For Y2ScCu3O6 (C2/m), I searched for the share of Cu replaced by Ag that gives a volume per atom of 15.27 Å³ within 0.05 Å³, using calculations with PBEsol in the unnamed code. My calculations are limited to the settings 0, 33.3, 66.7 and 100 %.

My first run, at 33.3 %, gave 14.55 Å³. Since the result was too low and a single run did not show the direction, I ran a second calculation at 0 %, which gave 14.18 Å³. From a linear estimate based on the last two runs, the target should be at about 98 %. I ran the closest available setting, 100 %, and got 15.24 Å³. The result is within the tolerance, which ended the search after three runs.

For reference, the table gives each of these runs in the sequence I ran them.

\begin{tabular}{lr}
\hline
share replaced (\%) & volume per atom (Å³) \\
\hline
33.3 & 14.55 \\
0 & 14.18 \\
100 & 15.24 \\
\hline
\end{tabular}